Among 11 bismuth-doped crystals, we seek a change in volume per atom of 1.458 %, allowing a deviation of 0.200 %. Calculations with MACE-MPA-0 in MACE 0.3.16 proceed one candidate at a time. The table below lists the distance to the site's neighbours for every candidate, taken from earlier calculations.

| candidate | crystal structure | defect | mean distance to neighbours (Å) |
|---|---|---|---|
| ZnAlGaS4 | I-4 | Bi-doped, cell of 35 atoms | 2.73 |
| SiGe | Imm2 | Bi-doped, cell of 32 atoms | 2.70 |
| Cd5Hg2Te6Se | Imm2 | Bi-doped, cell of 28 atoms | 2.87 |
| SiO2 | C2/c | Bi-doped, cell of 24 atoms | 2.14 |
| SiB3 | Imma | Bi-doped, cell of 64 atoms | 2.18 |
| SiGe2Pb | P-4m2 | Bi-doped, cell of 32 atoms | 2.77 |
| Mg2SnSe3 | Immm | Bi-doped, cell of 30 atoms | 2.95 |
| SiGe3C4 | P-43m | Bi-doped, cell of 32 atoms | 2.25 |
| MgF2 | Imma | Bi-doped, cell of 24 atoms | 2.27 |
| Si5GeN8 | Pm | Bi-doped, cell of 28 atoms | 2.10 |
| Cu2Sb | P4/nmm | Bi-doped, cell of 24 atoms | 2.85 |

The choice of the next candidate follows a trend seen in earlier results for bismuth-doped crystals: a larger distance to the site's neighbours mostly comes with a smaller change in volume per atom. A first calculation, for Bi-doped Cd5Hg2Te6Se, returns 0.232 %. Too low a value calls for a smaller distance to the site's neighbours. With 2.70 Å, Bi-doped SiGe fits, and its calculation yields 0.369 %. We are below the target and move to Bi-doped MgF2, whose distance to the site's neighbours of 2.27 Å is smaller. This gives 1.503 %. With this crystal the search reaches its goal. It takes three runs in all.